The question for Mn2Ni3Pt3 (P4mm) is at which strain along [100] under uniaxial stress its volume per atom reaches 13.56 Å³, within 0.01 Å³. We are answering it with MACE-MPA-0 calculations in MACE 0.3.16. We can carry out the calculations at 0, +1, +2 and +3 %, and at no other settings.

First up is the run at 0 %, which gives 13.52 Å³.

So far the result is too low. Since stretching a crystal usually gives it more volume, we moved to +1 % next, and that gave 13.56 Å³.

This meets the target of 13.56 Å³ within the tolerance, and the search is finished.